I want to find which of 16 crystals of space group R32 has a formation energy of -1.1167 eV/atom, within 0.1000 eV/atom. I calculate the formation energy for one candidate at a time with r2SCAN in GPAW.

Here is the mean nearest-neighbour distance of each candidate, as known from earlier work:

| candidate | mean nearest-neighbour distance (Å) |
|---|---|
| GaInO3 | 2.0333 |
| Ta2MoN3 | 2.2013 |
| TaMo2N3 | 2.1880 |
| Sc2PbB2O7 | 1.6040 |
| Ba3Al3SiGe2 | 2.8671 |
| Mg5Au | 3.0136 |
| Nb3Ga2W3 | 2.6028 |
| TaNb2N3 | 2.2228 |
| BaZrAl2O6 | 2.0011 |
| SrAl2B2Se7 | 2.1246 |
| Ba3Al3Si2Ge | 2.8607 |
| Mg5Pb | 3.1965 |
| ZrNb5N6 | 2.1969 |
| ScGaO3 | 2.0026 |
| Au5Sn | 2.9449 |
| SrAl2B2S7 | 1.9940 |

Earlier results for crystals of space group R32 show that those with a larger mean nearest-neighbour distance mostly have a higher formation energy. I use this to choose the next candidate.

The first candidate is Ba3Al3SiGe2, and its formation energy comes out as -0.5286 eV/atom.

Too high. I moved to Nb3Ga2W3, whose mean nearest-neighbour distance is smaller (2.6028 Å), and got -0.1014 eV/atom.

The result for Nb3Ga2W3 moved away from the target, against the rule of thumb, so the mean nearest-neighbour distance is not all that counts. To bring the value down I chose TaMo2N3, whose mean nearest-neighbour distance of 2.1880 Å is smaller. Its result is -0.7181 eV/atom.

Linear estimate: mean nearest-neighbour distance about 1.9199 Å. Nearest remaining: SrAl2B2S7, 1.9940 Å. Result: -1.0664 eV/atom.

Close enough to -1.1167 eV/atom. This is the one.